## Finding the biaxial strain in its plane at which Sc2TeSe2 (single layer) attains a chosen effective electron mass

At what biaxial strain in its plane does Sc2TeSe2 (single layer) reach an effective electron mass of 0.584 mₑ, within 0.006 mₑ? I addressed this with a series of PBE calculations in GPAW 26.7.0. Calculations can be carried out only at the following settings: -1.5, -0.75, 0, +0.75 and +1.5 %.

The initial calculation at 0 % resulted in 0.555 mₑ. With the result below the target and no direction yet known, I tried -0.75 % next, which gave 0.524 mₑ.

A straight line through the last two runs reaches the target at about +0.70 %. The nearest available setting is +0.75 %, which gave 0.586 mₑ. This lies within the tolerance around the target of 0.584 mₑ, so I ended the search after three runs.